CdO (rock salt): adjusting strain along [001] under uniaxial stress to reach a given mean nearest-neighbour distance

The task in this entry is to find the strain along [001] under uniaxial stress at which the mean nearest-neighbour distance of CdO (rock salt) comes to 2.3482 Å, with a tolerance of 0.0008 Å. I use PBEsol in VASP. Only the settings 0, +0.75, +1.5 and +2.25 % are open to calculation.

A first calculation at 0 % yields 2.3535 Å. I began at an extreme setting, and the value came out too high. That leaves the settings on a single side, and of these I take +0.75 % next. The result is 2.3477 Å. With this value inside the tolerance, the search is complete after two runs.